### Search over biaxial strain in the (0001) plane for a wanted mean nearest-neighbour distance of Co5Cu3 (P-6m2)

It was to be found at which biaxial strain in the (0001) plane the mean nearest-neighbour distance of Co5Cu3 (P-6m2) comes to 2.446 Å, within 0.003 Å. For this, calculations were run with SevenNet-l3i5 in SevenNet. The answer has to be looked for among -2.4, -1.2, 0, +1.2 and +2.4 %, since runs are possible at these settings only.

At 0 %, the first run gave 2.478 Å.

It is known that stretching a crystal usually moves its atoms apart. With the current value too high, the search was therefore moved to −2.4 %, where 2.445 Å was found.

This agrees with the target of 2.446 Å within the tolerance. In total, two runs were made.